Which of 11 crystals of three elements has an effective electron mass of 0.340 mₑ, within 0.020 mₑ? Candidates were calculated one at a time with GLLB-SC in GPAW. Relaxation of the structures had been done with r2SCAN, ahead of the calculations listed here. The candidates, with their minimum direct gap from earlier calculations, were as follows.

```
candidate         structure  minimum direct gap (eV)
BaZrO3     cubic perovskite                     6.35
SrAsH                   R3m                     2.77
GeSnN2                 Ima2                     2.08
SrCa2N2               P-3m1                     3.97
Si2SnO6                C2/c                     6.25
GaTlS2               I4/mcm                     1.79
Cs2GeF6               Fm-3m                    11.16
Rb5AgTe3              P-62m                     3.65
CsTlF3                Fm-3m                     3.86
SrClF                P4/nmm                    10.09
Pb2TeS                 Pmm2                     1.23
```

Previous results for crystals of three elements indicated that the effective electron mass mostly rose with the minimum direct gap, those with a larger minimum direct gap having a larger effective electron mass. The search followed this. First, Rb5AgTe3 was calculated: 0.368 mₑ. Too high, so the search moved to a smaller minimum direct gap, choosing SrAsH at 2.77 eV. It gave 0.410 mₑ. Against the rule of thumb, SrAsH took the result further from the target. The minimum direct gap was clearly not the only factor, and the search continued. Being too high, the result pointed to a smaller minimum direct gap. GaTlS2 (1.79 eV) was calculated next and gave 0.337 mₑ. This crystal met the target within the tolerance, so the search ended here.